At which biaxial strain in the (10-10) plane does Ru (hcp) reach a Fermi velocity of 6.352 ×10⁵ m/s, within 0.010 ×10⁵ m/s? Runs with r2SCAN in GPAW 26.7.0 answer this. We can compute at 0, +0.75, +1.5 and +2.25 %, and at no setting in between.

First run at 0 % gives 6.638 ×10⁵ m/s. Too high on the first run, which already used an extreme setting. The search can only continue on the opposite side. +1.5 % gives 6.443 ×10⁵ m/s. The last two runs put the target at about +2.20 % on a straight line. The closest setting, +2.25 %, gives 6.349 ×10⁵ m/s. That meets the target of 6.352 ×10⁵ m/s within tolerance. Search closed after three runs.